Which of 10 crystals of space group P4mm that contain oxygen has a minimum direct gap of 2.23 eV, within 0.02 eV? The minimum direct gap is calculated for one candidate at a time with AM05 in VASP. The calculations start from structures that were relaxed earlier with PBEsol.

The mean atomic mass of each candidate is already known and is listed below.

```
candidate   mean atomic mass (u)
ZrHf2Pb3O9                 80.92
Ba2ZrTiO6                  50.97
ZrTi2Pb3O9                 63.50
Mg2ZnCdO4                  36.30
TiSnPb2O6                  67.70
Mg2ZnGeO4                  31.33
ZrTiPb2O6                  64.95
BaSrTi2O6                  41.67
SrHfO3                     62.82
ZrSn2Pb3O9                 72.95
```

Previous results for crystals of space group P4mm that contain oxygen point to a common trend, in which candidates with a higher mean atomic mass mostly have a larger minimum direct gap. This trend is used to pick the next candidate.

For the first candidate, Mg2ZnCdO4, the calculation gives 2.20 eV. The last result falls short of the target, so BaSrTi2O6 is calculated next, with a higher mean atomic mass of 41.67 u. It gives 2.22 eV. The search is complete after two runs, because this crystal matches the target within the tolerance.